We look for the strain along [010] under uniaxial stress that brings the volume per atom of LaLuF6 (P2/m) to 16.493 Å³, with a tolerance of 0.010 Å³, using PBE calculations in CP2K 2026.2. The runs are restricted to 0, +0.8, +1.6 and +2.4 %, and no other settings can be used.

At 0 %, the first calculation gives 16.411 Å³. The current value is too low, and stretching a crystal usually gives it more volume. This points towards +0.8 %, where the result is 16.491 Å³. This result is close enough to the target, so no further runs are needed.